# Finding a target maximum zone-centre phonon frequency without LO shift within crystals of space group P3m1

Which of 12 crystals of space group P3m1 has a maximum zone-centre phonon frequency without LO shift of 230.5 cm⁻¹, within 20.0 cm⁻¹? The maximum zone-centre phonon frequency without LO shift is calculated for one candidate at a time with MACE-MPA-0 in MACE 0.3.16. Each candidate's mean atomic mass is available beforehand and is shown below.

\begin{tabular}{lr}
\hline
candidate & mean atomic mass (u) \\
\hline
YGa2In3N6 & 54.7 \\
NbSiN2 & 37.3 \\
YGa4BN6 & 38.6 \\
ZrTiMo4N6 & 50.6 \\
TiTa2NbN4 & 69.8 \\
Co3Ni4Cu & 59.4 \\
Hg4Te2SeS & 146.1 \\
LiInSe2 & 69.9 \\
TiMnAsP & 52.2 \\
YScGaN3 & 40.9 \\
HfSi2C3 & 45.1 \\
Zn3HgO4 & 57.6 \\
\hline
\end{tabular}

The choice of the next candidate follows a tendency seen in earlier results for crystals of space group P3m1, where a higher mean atomic mass mostly goes with a lower maximum zone-centre phonon frequency without LO shift. For NbSiN2, the first candidate, the maximum zone-centre phonon frequency without LO shift comes out as 891.1 cm⁻¹. Since the result is too high, the next candidate should have a higher mean atomic mass. We choose Hg4Te2SeS, with 146.1 u, and obtain 219.5 cm⁻¹. This crystal matches the target of 230.5 cm⁻¹ within the tolerance and is the one that was looked for.